I want the uniaxial strain along z at which Pb (fcc) has a volume per atom of 31.37 Å³, to within 0.06 Å³. To find it, I run PBE calculations in the unnamed plane-wave code. For the calculations, I am limited to -3, -2, -1.5, 0 and +2 %.

Starting at 0 %, I get 32.01 Å³. So far the value is too high. From physics, stretching a crystal usually gives it more volume. I therefore continue with -1.5 %, and the result is 31.53 Å³.

The straight line through the last two runs crosses the target at about -2.00 %. I therefore calculate at -2 %, the nearest setting, which yields 31.37 Å³. That is close enough to the target of 31.37 Å³, and I stop.